# Strain along [11-20] under uniaxial stress as a control parameter for the Fermi velocity of YB2 (P6/mmm)

Calculations at the LDA level with FLEUR MaX-R8.1 were used to find the strain along [11-20] under uniaxial stress for which the Fermi velocity of YB2 (P6/mmm) equals 5.781 ×10⁵ m/s to within 0.010 ×10⁵ m/s. The crystal structures had been relaxed beforehand with PBEsol. No runs are possible at settings other than -3, -2, -1 and 0 %.

At 0 %, a value of 6.039 ×10⁵ m/s was obtained. The first run sat at the edge of the available settings and exceeded the target. The search therefore moved inward to −1 %, where the result was 5.999 ×10⁵ m/s. As the target had not yet been reached, the setting was moved further to −2 %, where 5.915 ×10⁵ m/s was obtained. Linear estimation from the last two runs gives approximately −3.6 %. The calculation was therefore performed at −3 %, the nearest setting available, and gave 5.777 ×10⁵ m/s. This is within the tolerance, and the search was therefore ended.

A complete list of the runs, given in the order of execution, is provided in the table below.

| strain (%) | mean Fermi velocity (×10⁵ m/s) |
|---|---|
| 0 | 6.039 |
| −1 | 5.999 |
| −2 | 5.915 |
| −3 | 5.777 |